Which of 9 crystals that contain nitrogen has a Debye temperature of 1178 K, within 10 K? The search answers this by calculating one candidate at a time with PET-OMat-S in UPET 0.3.1.

The following table gives the mean atomic mass of each candidate, known beforehand.

```
candidate,structure,mean atomic mass (u)
TiNb4N5,C2/m,49.0
TaNb3P3N,Pm,70.8
Sc5Al2N7,R-3m,26.9
Zr2TiCrN4,P2/m,42.3
ZrHf5N6,P-3m1,89.0
Mg4ZrSi2SnN8,P1,29.7
Zr3HfN4,R-3m,63.5
B3P2N,Imm2,18.1
TiNb4CN4,R3m,48.8
```

Within crystals that contain nitrogen, the Debye temperature is mostly lower where the mean atomic mass is higher. This rule from earlier results directs the search.

The search starts with Zr2TiCrN4. The result is 637 K. This is below the target. The next crystal is B3P2N, whose mean atomic mass of 18.1 u is lower. It gives 1176 K. This value is close enough to the target. No further crystal is checked.